The aim was a density of 5.36 g/cm³ for Se (P3_221), to within 0.01 g/cm³, by adjusting the pressure. The calculations used PBE+D3(BJ) in the unnamed code. The available settings are limited to 0, 0.5, 1 and 1.5 GPa, so the answer has to be taken from among these.

At 1.5 GPa, the calculation gives 5.65 g/cm³. Because pressure raises the density, and the current value is too high, the appropriate next step is 0.5 GPa. The run there gives 5.47 g/cm³.

Drawing a straight line through the two most recent points puts the target near -0.11 GPa, so the next run is at 0 GPa, the closest setting available, and it yields 5.36 g/cm³. This lies within the tolerance, so the search ends here.

Below is a summary of every run mentioned above, listed in the order in which it was made.

```json
[
  {"pressure (GPa)": 1.5, "density (g/cm³)": 5.65},
  {"pressure (GPa)": 0.5, "density (g/cm³)": 5.47},
  {"pressure (GPa)": 0, "density (g/cm³)": 5.36}
]
```